**A target band gap among crystals that contain nitrogen**

Which of 15 crystals that contain nitrogen has a band gap of 4.122 eV, within 0.200 eV? We calculate the band gap for one candidate at a time, with PBEsol+D3 in GPAW 26.7.0. We take the structures as relaxed with PBE. We already know the mean atomic mass for each candidate:

```
candidate      structure  mean atomic mass (u)
Ga4AsN3             Pmm2                 49.48
Si3N4             P6_3/m                 20.04
In8SbN7               Cm                 71.15
GaInAsN             Pmm2                 68.37
MgZn3Si2Ge2N8         P1                 33.37
GaIn2N3             P3m1                 56.90
AlGaInN3              Cm                 42.26
MgZnSiGeN4            P1                 30.80
ZnSiN2            Pna2_1                 30.37
Mg3ZnSi2Ge2N8         P1                 28.24
Zn2SiGeN4             Pc                 35.94
Al2Ga2P3N             Cm                 37.54
Al2Ga2P3N             Pm                 37.54
BaNa2MgPNO8           P3                 27.18
AlIn2N3            I-4m2                 49.77
```

For crystals that contain nitrogen, earlier results link the two properties: when the mean atomic mass is higher, the band gap is mostly smaller. We choose candidates with this in mind.

1. The first candidate is Al2Ga2P3N (Pm). Its band gap comes out as 0.989 eV.
2. Below the target. Next comes BaNa2MgPNO8, with a lower mean atomic mass of 27.18 u. It gives 4.292 eV.

So this crystal is the one we want. The search ends.